Using LDA in CP2K 2026.2, I searched for the number of layers at which the band gap of MoSe2 (R3m) equals 1.09 eV, within a tolerance of 0.04 eV. All structures had first been relaxed with PBE+D3(BJ), and the calculations were made on those. As it stands, we can compute results at 1, 2, 3 and 5 layers and at no other settings.

The starting point was 3 layers, where the result was 0.89 eV.

This value is too low. As one run does not show which way to go, I tried 2 layers next, which gave 1.08 eV. As this is within the tolerance, no further runs were needed. The search took two runs in total.